For ZrHf4N5 (R-3m), the pressure is varied until the density is 12.74 g/cm³ within 0.02 g/cm³. All runs use rev-vdW-DF2 in CP2K 2026.2. Runs are possible only at the following settings: 0, 3, 6 and 9 GPa.

The search starts at 0 GPa, with a result of 12.59 g/cm³. So far the result is too low, and because pressure raises the density, the search moves to 6 GPa: 12.86 g/cm³.

By a straight line through the last two runs, the target lies near 3.3 GPa. At 3 GPa, the nearest available setting, the result is 12.73 g/cm³. That is close enough to the target, so the search stops here.

For reference, the complete sequence of runs is tabulated below.

```
pressure (GPa)  density (g/cm³)
0                         12.59
6                         12.86
3                         12.73
```